Setting the density of Fe2Co4SiPb (R-3m) by biaxial strain in the (0001) plane

Calculations with PBE in VASP 6.6.1 were run to find the biaxial strain in the (0001) plane that brings the density of Fe2Co4SiPb (R-3m) to 9.57 g/cm³, within 0.01 g/cm³. Calculations can only be run at -1, -0.5, 0, +0.5 and +1 %.

The search begins at -0.5 %, which gives 9.55 g/cm³. Because stretching a crystal usually lowers its density, a value that is too low calls for a move toward -1 %. The run there gives 9.58 g/cm³. Since the result falls within the tolerance of the target, the search ends.